The aim is to find, among 11 crystals that contain titanium, one whose formation energy is −0.35 eV/atom to within 0.05 eV/atom. Each candidate is calculated in turn with PBEsol, using the unnamed code. From earlier calculations, the volume per atom is already known for every candidate:

```
candidate	structure	volume per atom (Å³)
Ti8Si5Ge3	P2/m	14.7
Ti3Mo3C2O4	P-3m1	10.1
TiNbGe4	F222	15.7
TiIr2W	P4/mmm	14.7
Ti3CN2	C2/m	9.5
TiW2	CdI2 type	15.6
Mg2TiGeSe6	R3	22.2
BaTi2PbO6	Pmm2	12.6
TiTaCN	R3m	10.2
Ti2TaNbC4	P4/mmm	10.5
TiMoGe4	P4/mmm	15.2
```

Among crystals that contain titanium, a larger volume per atom has mostly gone with a higher formation energy in earlier results. We use that to guide the choice. First up is Ti8Si5Ge3, with a formation energy of −0.58 eV/atom. That is too low, so a crystal with a larger volume per atom is next: TiW2, whose volume per atom is 15.6 Å³. It gives −0.08 eV/atom. The linear estimate from the last two results is a volume per atom of about 15.1 Å³. We take TiMoGe4, at 15.2 Å³ the nearest one left, and get −0.32 eV/atom. With that, the crystal we were after is found, after three runs.